## Which number of layers brings the ionisation energy of MgCl2 (R-3m) to a set value

Using HSE06@PBE in GPAW 26.7.0, we calculate the ionisation energy of MgCl2 (R-3m) at several values of the number of layers until it reaches 9.173 eV, within 0.008 eV. Before these calculations, the structures were relaxed with PBE+D3(BJ), which is not the method used for the values themselves. Calculations are available only at 1, 2, 3 and 4 layers, so the answer has to be chosen from among these settings.

The search opens with a run at 4 layers, which gives 9.039 eV.

We started at one end of the available settings, and the value there is too low. Only the settings on the opposite side can help, so the next run uses 2 layers and yields 9.177 eV.

With this result inside the tolerance, the search is finished.